Out of 11 crystals of space group P2/m, the aim was to find one with a mean nearest-neighbour distance of 2.1320 Å, allowing 0.0300 Å. Candidates were calculated one after another with SevenNet-0+D3(BJ) in SevenNet.

The mean atomic mass of each candidate was already known and was listed in the table below.

```
candidate  mean atomic mass (u)
Li6LaYP4                  32.78
NaMgHBr2                  41.62
Li6LaYSb4                 63.04
HfSeS                     96.51
HfPtS4                    83.64
YScAl2N4                  30.48
ZrHf2TiS8                 62.71
CaCdH4O4                  22.05
ZnCdCl4                   53.27
Li6LaYBi4                 92.11
Li6LaYAs4                 47.43
```

Earlier data on crystals of space group P2/m showed a higher mean atomic mass mostly paired with a larger mean nearest-neighbour distance. The next candidate was chosen with this in mind.

Starting with Li6LaYAs4, we found a mean nearest-neighbour distance of 2.6161 Å. The last value exceeded the target, so YScAl2N4, with its lower mean atomic mass of 30.48 u, was calculated next, giving 2.1494 Å. The result was within the tolerance of the target, which identified this crystal as the one sought.